This section searches 11 crystals of space group Pmn2_1 that contain germanium for one with a density of 10.689 g/cm³ to within 0.200 g/cm³, calculating the density of each candidate in turn with PBE in CP2K 2026.2.

Known mean atomic mass of the candidates:

```
candidate   mean atomic mass (u)
ZrGeO4                     37.98
CoIrSiGe                   87.97
NiPdGe2                    77.59
AuRuGe2                   110.82
PdIrSiGe                   99.84
SiGeO4                     27.45
HfGeO4                     52.52
TiNiGe2                    62.95
TiGeO4                     30.75
PdPtGe2                   111.69
Ti2Ni2SiGe                 52.31
```

Trend for crystals of space group Pmn2_1 that contain germanium from earlier results: higher mean atomic mass, mostly higher density. The search follows this trend.

Run 1: TiGeO4, density 4.962 g/cm³. This is too low, so a crystal with a higher mean atomic mass is next: PdIrSiGe, with a mean atomic mass of 99.84 u. It gives 10.657 g/cm³. This is within the tolerance of the target, so this crystal is the one sought.